### Strain along [001] under uniaxial stress and the band gap of SrCaZr2O6 (I-42m)

LDA calculations in SIESTA locate the strain along [001] under uniaxial stress that gives SrCaZr2O6 (I-42m) a band gap of 3.75 eV, within 0.01 eV. We relax all structures with PBEsol before these calculations. The available runs cover -2, -1, 0, +1 and +2 % and no settings in between.

We start at 0 % and obtain 3.68 eV. With the value too low and only one run done, we test +2 % to find the direction. It returns 3.62 eV.

The linear estimate from the last two runs puts the target near -2.3 %. We run the closest setting, -2 %, and get 3.75 eV. This lies within the tolerance around the target of 3.75 eV, so the search stops after three runs.